# Searching crystals that contain aluminium for a target effective hole mass

We search 10 crystals that contain aluminium for an effective hole mass of 1.155 mₑ, with a tolerance of 0.040 mₑ, calculating one candidate at a time with PBEsol in VASP.

For each candidate the minimum direct gap is known from earlier work, and the values are shown below.

| candidate | minimum direct gap (eV) |
|---|---|
| YAl2Ga4InN8 (Pm) | 1.458 |
| Y2ScAl2N5 (R3m) | 2.443 |
| ScAl4BN6 (P3m1) | 2.332 |
| Sc4AlIn3N8 (Pm) | 1.242 |
| YAlN2 (Pmmn) | 0.940 |
| TaAlSn2O6 (P4/mmm) | 1.061 |
| LuAlO3 (P6_3/mmc) | 3.760 |
| AlGaBi2O6 (P-6m2) | 1.598 |
| AlGa5N6 (P31m) | 2.263 |
| Al2GaBP4 (Pmm2) | 0.703 |

Previous work on crystals that contain aluminium shows that a larger minimum direct gap mostly comes with a larger effective hole mass, which gives us a sensible order in which to try the candidates. The search begins with YAlN2, for which the result is 0.420 mₑ. The value lies below the target, and the next choice is therefore AlGa5N6, with a larger minimum direct gap of 2.263 eV. Its result is 0.473 mₑ. Since the value is too low, we try LuAlO3, whose minimum direct gap is larger at 3.760 eV. The result is 1.169 mₑ. This is the crystal we were looking for, so the search stops here.